The target was a density of 3.424 g/cm³, with a tolerance of 0.200 g/cm³, and the candidates were 15 crystals of space group P2_1/c. Each run used PBEsol in VASP and covered a single candidate. The known mean atomic mass of each candidate is given below.

\begin{tabular}{lr}
\hline
candidate & mean atomic mass (u) \\
\hline
MgTi2P2O10 & 22.8 \\
SnO2 & 50.2 \\
TaSN & 75.7 \\
La2Se2O & 90.4 \\
CsHSeO4 & 39.6 \\
CoCuTe4 & 105.5 \\
ZnCdSe4 & 82.3 \\
La2S2O & 71.6 \\
KSb & 80.4 \\
CaLa2TiO6 & 46.2 \\
Pt5S4 & 122.6 \\
BeAgN & 43.6 \\
RbCOF3 & 28.4 \\
CoSb2 & 100.8 \\
MgCoTe4 & 98.9 \\
\hline
\end{tabular}

Among crystals of space group P2_1/c, earlier results showed that the density was mostly higher where the mean atomic mass was higher. The search followed this trend. The search started with ZnCdSe4. Its density was 6.190 g/cm³. The last value exceeded the target, so SnO2, with its lower mean atomic mass of 50.2 u, was calculated next, giving 5.986 g/cm³. Since the last result was too high, a candidate with a lower mean atomic mass was taken. For MgTi2P2O10 (22.8 u), 3.265 g/cm³ was obtained. The result was within the tolerance of the target, which identified this crystal as the one sought.